The question is at which share of Te replaced by Se the volume per atom of ZnCd3Te3S (Amm2) reaches 27.93 Å³, within 0.20 Å³. Calculations with HSE06 in VASP 6.6.1 are used to answer it. The accessible settings are limited to 0, 33.3, 66.7 and 100 %.

The search begins at 0 %, which yields 31.11 Å³.

The opening run, at an outermost setting, returned a value above the target. All remaining candidates lie on one side of it. The search continues with 66.7 %, which gives 28.05 Å³. This meets the target of 27.93 Å³ within the tolerance. Two runs were needed in total.